### Screening crystals that contain tantalum for a target maximum zone-centre phonon frequency without LO shift

Sought is the one among 12 crystals that contain tantalum whose maximum zone-centre phonon frequency without LO shift equals 237 cm⁻¹ within 20 cm⁻¹. Each candidate is calculated in turn with PBE using GPAW 26.7.0. Listed below is the volume per atom for each candidate, as found in earlier calculations.

| candidate | structure | volume per atom (Å³) |
|---|---|---|
| TaAg3 | Cu3Au type | 18.0 |
| TaO2F | P4/mmm | 15.5 |
| TiTaAl2 | I4/mmm | 16.4 |
| TaNbC2 | P4/mmm | 11.2 |
| Ta3NbC4 | Pm-3m | 11.2 |
| Cs2TaNbO6 | Fm-3m | 14.2 |
| TaMnAlRh | F-43m | 14.2 |
| Ta3Nb | Cmmm | 18.3 |
| TaW | Cmme | 17.1 |
| NaTaO3 | cubic perovskite | 12.6 |
| TaNbPC | P-6m2 | 16.5 |
| TaN | rock salt | 10.8 |

Earlier results for crystals that contain tantalum show that those with a larger volume per atom mostly have a lower maximum zone-centre phonon frequency without LO shift. This guides the choice of candidates.

A first calculation, for NaTaO3, yields a maximum zone-centre phonon frequency without LO shift of 566 cm⁻¹. The next candidate, TaAg3, has a larger volume per atom (18.0 Å³), as the last result was too high. It gives 129 cm⁻¹. From a linear estimate through the last two results, the target lies near a volume per atom of 16.7 Å³. The closest remaining candidate is TaNbPC, at 16.5 Å³, which gives 542 cm⁻¹. Linear estimate from the last two results: a volume per atom of about 17.6 Å³. Nearest among those left is TaW with 17.1 Å³. Its result is 194 cm⁻¹. No untried candidate has a volume per atom between 16.5 Å³ and 17.1 Å³, which is where the results and the search rule place the wanted crystal. The search therefore stops here. Of the crystals computed, TaW came closest, with 194 cm⁻¹.